Among 11 crystals that contain phosphorus, I searched for one with a transverse speed of sound of 1.702 km/s, within 0.090 km/s. The calculations used MACE-MPA-0 in MACE, one candidate per run. The candidates and their known mean atomic mass:

```
candidate	mean atomic mass (u)
Al2SbP (P-4m2)	52
AlIn2As2P (P3m1)	73
Al8AsP7 (R3)	32
YP (rock salt)	60
ZrHfCoP (P-1)	90
AlB5As2P4 (Cm)	30
Y2PTe2Se (P-3m1)	90
InP (wurtzite)	73
Na6SbPS8 (P-4)	34
Li2MnCoP2 (P-4m2)	32
Ba2SrBiP (P4/mmm)	120
```

Among crystals that contain phosphorus, a higher mean atomic mass mostly goes with a lower transverse speed of sound. That is what earlier results show. It guided my choice here.

The first candidate is InP. Its transverse speed of sound comes out as 2.495 km/s.

The result is above the target. I moved to a crystal with a higher mean atomic mass, Y2PTe2Se with 90 u. It comes out at 2.143 km/s.

From the last two runs, a linear estimate gives a mean atomic mass of roughly 111 u. Ba2SrBiP has 120 u, the nearest of those left. The result is 1.643 km/s.

That settles it, after three runs in total.